Question: what pressure gives Cr2FeRuN (P4/mmm) a density of 8.71 g/cm³, within 0.01 g/cm³? The runs below use r2SCAN as implemented in VASP 6.6.1. Available settings: 0, 1.5, 3 and 4.5 GPa. Calculations at other settings are not possible.

Run one, at 0 GPa: 8.64 g/cm³. Result so far: too low. It is known that pressure raises the density, which points to 1.5 GPa. That run gives 8.68 g/cm³. A linear estimate from the two latest runs gives about 2.6 GPa. The closest setting I can use is 3 GPa. It gives 8.72 g/cm³. That is within the tolerance, so the search ends here.

I summarise all of these runs in the following table, in the order made.

```
pressure (GPa)  density (g/cm³)
0                          8.64
1.5                        8.68
3                          8.72
```